For a set of 13 films with (100) faces that contain oxygen, a candidate with an electron affinity of 4.4 eV, within 0.2 eV, was sought. The calculations were performed with VASP and LDA, one candidate at a time. Prior to these calculations, all structures were relaxed at the r2SCAN level. Below, the band gap known from earlier calculations is tabulated for each of the candidates.

```
candidate       crystal structure    film  band gap (eV)
HfNbO4(100)               P-42_1m   9.6 Å          0.434
TiGeO4(100)               P-42_1m   6.8 Å          2.231
YOF(100)                   P4/nmm   7.6 Å          3.966
MgSb2O6(100)             P4_2/mnm   9.5 Å          1.753
ThSiO4(100)              I4_1/amd  10.7 Å          4.265
ThSeO(100)                 P4/nmm   6.0 Å          1.861
YClO(100)                  P4/nmm   3.9 Å          4.854
Sr2TiSnO6(100)               I4/m  11.2 Å          2.666
Sr2ZrTiO6(100)               I4/m  11.2 Å          2.917
ScTaO4(100)                 I-4m2   5.9 Å          2.167
CaSO4(100)                   Cmcm  10.5 Å          5.576
NbCrO4(100)                 I-4m2   7.7 Å          0.165
NbVBi2O8(100)               I-4m2  11.1 Å          2.516
```

Candidates were selected with the help of earlier results for films with (100) faces that contain oxygen, which show that a larger band gap mostly coincides with a smaller electron affinity. For YOF(100), the first candidate, the electron affinity was calculated as 1.7 eV. The result lay below the target. Accordingly, a candidate with a smaller band gap was selected, namely HfNbO4(100) (0.434 eV), which gave 4.3 eV. With this value, the crystal sought was found, and no further candidates were examined.